Goal: an ionisation energy of 10.4 eV, within 0.2 eV, among 13 films with (010) faces. Method: PBE0@PBE in GPAW 26.7.0, applied to one candidate after another. Structure relaxation was done separately, with PBEsol.

For each candidate, earlier calculations provide the band gap. These values are collected below.

| candidate | crystal structure | film | band gap (eV) |
|---|---|---|---|
| ZnSb(010) | Pbca | 7.7 Å | 1.6 |
| Al2In2As3P(010) | Cm | 8.2 Å | 2.5 |
| SiGeO4(010) | P2_1/c | 8.7 Å | 5.5 |
| Al2GaIn3As3P3(010) | Cm | 18.4 Å | 2.3 |
| GaIn2AsP2(010) | Imm2 | 8.2 Å | 2.4 |
| Zn4SeS3(010) | Cm | 7.7 Å | 4.4 |
| AlHO2(010) | Pnma | 4.3 Å | 6.5 |
| AlGaIn3As5(010) | Cm | 6.3 Å | 1.5 |
| AlGaIn2As3P(010) | Cm | 6.2 Å | 1.6 |
| Zn2Cd2TeSe3(010) | Cm | 4.2 Å | 4.0 |
| ZrHfO4(010) | Pmmn | 3.6 Å | 6.2 |
| Ta2O5(010) | Pmmn | 6.5 Å | 4.5 |
| ZrO2(010) | P2_1/c | 10.4 Å | 4.2 |

We know something from earlier results. In films with (010) faces, the ionisation energy is mostly higher when the band gap is larger. The search uses this.

The search begins with AlGaIn3As5(010), which gives 5.7 eV. The last result is too low. So the next candidate has a larger band gap: ZrHfO4(010), at 6.2 eV. It gives 7.6 eV. The result is too low. AlHO2(010) has a larger band gap, namely 6.5 eV. It comes out at 10.3 eV. The target was 10.4 eV. This crystal meets it, so the search stops here.